Selection of a crystal with a chosen transverse speed of sound from crystals of two elements

The search concerns 8 crystals of two elements. The aim is to find one with a transverse speed of sound of 7.68 km/s ± 0.10 km/s, calculating the candidates one at a time with r2SCAN in the unnamed code. Known values of mean atomic mass for the candidates are listed below.

| candidate | mean atomic mass (u) |
|---|---|
| Lu2Se3 (Immm) | 117.4 |
| Ag2F (CdI2 type) | 78.2 |
| Cr3Si (Pm-3n) | 46.0 |
| ZnS (wurtzite) | 48.7 |
| CuRu3 (P-6m2) | 91.7 |
| TiPt3 (Cu3Au type) | 158.3 |
| TiB2 (P6/mmm) | 23.2 |
| OsPb (P2_13) | 198.7 |

Earlier results for crystals of two elements show that those with a higher mean atomic mass mostly have a lower transverse speed of sound. This guides the choice.

For the first candidate, CuRu3, the calculated transverse speed of sound is 3.33 km/s. A value below the target calls for a lower mean atomic mass. The choice is TiB2, whose mean atomic mass is 23.2 u, and its result is 7.71 km/s. This crystal fulfils the condition. The search ends after two runs.